Screening crystals of space group P-3m1 for a target mean nearest-neighbour distance

We search 13 crystals of space group P-3m1 for a mean nearest-neighbour distance of 2.7468 Å, within 0.0300 Å. One candidate is calculated at a time, with PET-OMat-S in UPET. The table lists the mean atomic mass of each candidate. These values are already known.

| candidate | mean atomic mass (u) |
|---|---|
| CuPtSn2 | 124.01 |
| Mn3Al2Co6Sb | 57.84 |
| Zr2TiN3 | 45.39 |
| PdPtSn2 | 134.73 |
| MnPtTe2 | 126.30 |
| Al6Co3AgRu2 | 54.06 |
| NiPt2Si6 | 68.60 |
| TiAl2Pt3 | 114.51 |
| ZrNb2N3 | 53.18 |
| KAlMo2O8 | 32.16 |
| Ti2TaC3 | 52.12 |
| ScMn2InO6 | 36.56 |
| Zn2Al3 | 42.34 |

For crystals of space group P-3m1, earlier results link the two properties. Those with a higher mean atomic mass mostly have a larger mean nearest-neighbour distance. The next candidate is chosen on this basis.

The first candidate is CuPtSn2. Its mean nearest-neighbour distance comes out as 2.6902 Å.

This is too low. So a crystal with a higher mean atomic mass is next: PdPtSn2, with 134.73 u. It gives 2.7655 Å.

This crystal is the match. The search took two runs.